How the share of Pb replaced by Hg sets the mean nearest-neighbour distance of PbF2 (fluorite)

Using VASP 6.6.1 with PBEsol, we search for the share of Pb replaced by Hg at which the mean nearest-neighbour distance of PbF2 (fluorite) comes to 2.45 Å within 0.01 Å. The calculations are limited to a fixed set of settings, namely 0, 25, 50, 75 and 100 %.

At 100 %, the starting point, the result is 2.40 Å. Next came 75 %, which gave 2.43 Å. It was chosen because the first run, made at the outermost setting, had produced a value that was too low, leaving only the settings on one side.

From a linear estimate based on the last two runs, the target lies at about 58 %. Running at 50 %, the nearest available setting, yields 2.45 Å. With the result inside the tolerance around the target of 2.45 Å, the search is complete.